Which of 8 crystals that contain arsenic has a minimum direct gap of 1.0 eV, within 0.1 eV? To answer this, vdW-DF3-opt1 calculations are run in Quantum ESPRESSO on one candidate after another. The known values of the mean atomic mass for the candidates are collected in the following table.

| candidate | mean atomic mass (u) |
|---|---|
| AlAs (wurtzite) | 50.95 |
| BaMg2AsP (P3m1) | 58.37 |
| AlAs (zinc blende) | 50.95 |
| CaMg2AsP (P3m1) | 38.92 |
| Mg2AsN3 (Cmc2_1) | 27.59 |
| GaAs (zinc blende) | 72.32 |
| GaInAsP (Pmc2_1) | 72.61 |
| SrMg2AsP (P3m1) | 48.43 |

Among crystals that contain arsenic, earlier results show that those with a higher mean atomic mass mostly have a smaller minimum direct gap. This trend guided the choice of candidates.

1. The first calculation is made for BaMg2AsP and gives 1.7 eV.
2. With the result too high, GaInAsP is chosen next for its higher mean atomic mass of 72.61 u. It gives 0.3 eV.
3. A straight line through the last two results puts the target at a mean atomic mass of about 65.49 u. Of the remaining candidates, GaAs comes nearest, with 72.32 u, and it gives 0.4 eV.

At this point the search comes to an end without a match. Taken together, the results so far and the rule that guided the search place the wanted crystal at a mean atomic mass between 58.37 u and 72.32 u, yet none of the candidates not yet tried falls in that interval. The closest result was that of GaAs, at 0.4 eV.